**Tuning the volume per atom of Sr3In (Fm-3m) by share of Sr replaced by La**

The volume per atom of Sr3In (Fm-3m) should come to 34.997 Å³, within 0.300 Å³. I search over the share of Sr replaced by La, with RPBE in SIESTA. I can only run the calculation at 0, 33.3, 66.7 and 100 %.

First run, at 0 %: 41.933 Å³. Since the first run sat at an extreme setting and gave too high a value, only one direction is left to search. The next run used 66.7 %. It gave 36.990 Å³. From a straight line through the last two runs: about 94 %. Next run at 100 %, the closest I can use. Result: 35.028 Å³. This is within tolerance: 35.028 Å³ at 100 %, after three runs.